For WN (P6_3/mmc), the biaxial strain in the (0001) plane that brings the density to 15.806 g/cm³ within 0.070 g/cm³ was sought through calculations with PBE in CP2K 2026.2. No settings other than -3, -1.5, 0, +1.5 and +3 % can be used in the calculations.

A first run was made at -3 % and gave 16.887 g/cm³. The result up to this point was too high. This, together with the fact that stretching a crystal usually lowers its density, led to 0 % being calculated next, and 16.152 g/cm³ was obtained. According to a straight line through the two latest results, the target lies at about +1.4 %. At +1.5 %, the nearest possible setting, 15.809 g/cm³ was obtained. The target of 15.806 g/cm³ was thus met within the tolerance, and no further runs were made.